Using MACE with MACE-MPA-0, I looked for the share of P replaced by Sb at which the lattice parameter c of Al2AsP (R3m) came to 19.74 Å, allowing a deviation of 0.06 Å. Only the settings 0, 33.3, 66.7 and 100 % were available for runs, so I could not check anything in between.

The starting point was 66.7 %, and the run there gave 20.17 Å.

This was too high. With only one result I could not tell which way to move, so the second run was at 33.3 %, giving 19.75 Å. That was within the tolerance of the target, so the search stopped there.